Target: a shear modulus of 21.30 GPa, within 2.00 GPa, among 13 crystals that contain bismuth. Candidates are calculated sequentially with SevenNet-0 in SevenNet 0.13.0.

Values of formation energy from earlier calculations are available for all candidates:

| candidate | structure | formation energy (eV/atom) |
|---|---|---|
| K4AgAuBiSb | Cm | −0.4446 |
| La3In4BiO12 | Pm | −2.2596 |
| LiZr2BiO6 | R3 | −2.5999 |
| LuY2Bi3O9 | P31m | −2.3562 |
| GaBiO3 | R32 | −1.4150 |
| Li4TaNb2BiO12 | R3 | −2.2351 |
| TaBi2SbO8 | Cm | −1.8355 |
| LiBiTe2 | R-3m | −0.5636 |
| YBiO3 | P-3m1 | −2.3456 |
| Al3BiO6 | R3 | −2.4715 |
| Li2Pd4BiAsO8 | P4mm | −1.0256 |
| In4BiAs3 | P-43m | −0.1427 |
| Li3LaBiP | P3m1 | −0.8472 |

The choice of candidate is guided by earlier results for crystals that contain bismuth: in these, the formation energy and shear modulus mostly move in opposite directions, so a higher formation energy points to a lower shear modulus. First, GaBiO3 is calculated, giving 43.27 GPa. Too high. The next choice is LiBiTe2, whose formation energy of −0.5636 eV/atom is higher, and it yields 16.05 GPa. A straight line through the last two results puts the target at a formation energy of about −0.7278 eV/atom. Of the remaining candidates, Li3LaBiP comes closest (−0.8472 eV/atom), and it gives 21.28 GPa. As this falls within the tolerance, the search ends with this crystal after three runs.